Protocol: setting the mean nearest-neighbour distance of LaLuO3 (P3m1) through the strain along [0001] under uniaxial stress

At which strain along [0001] under uniaxial stress does the mean nearest-neighbour distance of LaLuO3 (P3m1) reach 2.276 Å, within 0.001 Å? This is answered by calculations with SevenNet-l3i5+D3(BJ) in SevenNet. The possible settings for a run are limited to -1.6, -0.8, 0, +0.8 and +1.6 %, so the answer has to be found among these values.

A first calculation at +1.6 % returns 2.281 Å. The present result is too high, and stretching a crystal usually moves its atoms apart. This points to 0 % as the next setting. There the value comes out at 2.276 Å. This value satisfies the tolerance, so the protocol stops at this point.